At what pressure does the volume per atom of CuCrO2 (C2/m) reach 9.8 Å³, within 0.1 Å³? We answer this with PBEsol calculations in VASP 6.6.1. The settings open to us are limited to 0, 5, 10 and 20 GPa.

A first calculation at 0 GPa yields 10.5 Å³.

The value so far is too high. Since pressure lowers the volume per atom, the next run uses 10 GPa, which gives 9.8 Å³.

Close enough to 9.8 Å³, so the search is complete.